Using SevenNet-l3i5 in SevenNet, we look for the share of Si replaced by Sn that brings the volume per atom of Si (diamond) to 29.5 Å³, within 0.8 Å³. The set of allowed settings is limited to 0, 37.5, 62.5, 75 and 100 %.

The first run, at 75 %, gives 31.5 Å³.
That is too high. To find out which way to move, a second run at 100 % is needed. It gives 36.8 Å³.
Following a straight line through the last two points, the target should lie near 66 %. So the next run is at 62.5 %, the closest setting, and gives 29.6 Å³.
This is within the tolerance. The search ends at 62.5 %, with a value of 29.6 Å³.

For reference, the following table collects every run from this section in the order they were made.

```
share replaced (%),volume per atom (Å³)
75,31.5
100,36.8
62.5,29.6
```